Among 13 crystals that contain mercury, the aim was to find one with a Young's modulus of 128.77 GPa, within 3.00 GPa. Each candidate was calculated separately with MACE-MPA-0 in MACE. Before the search, the volume per atom of each candidate was collected from earlier calculations:

```
candidate   structure  volume per atom (Å³)
Ag4Hg4Pd       I4/mmm                19.650
Zn3HgSeS3        P3m1                22.671
ZrHgSeO2       P4/mmm                19.332
Zn5Hg3S8         P3m1                22.614
MgHgS2            R3m                25.148
Mg3Zn2HgO6         Cm                13.123
Hg3Te2S         I-4m2                33.600
SrHg        CsCl type                32.787
GdTlHg       P6_3/mmc                26.226
Ba2ZnHgO4          P2                19.300
CdHg2Te3         P3m1                36.953
ZrCu2Hg       Heusler                16.543
Mg2ZnHgO4        I4mm                11.857
```

For crystals that contain mercury, earlier results had shown that a larger volume per atom mostly went with a lower Young's modulus. The next candidate was chosen with this in mind.

1. The first candidate was CdHg2Te3, with a calculated Young's modulus of 36.05 GPa.
2. To bring the value up, a candidate with a smaller volume per atom was needed. The choice was ZrCu2Hg, at 16.543 Å³, and its result was 128.02 GPa.

The result was within the tolerance, so this crystal was the one looked for.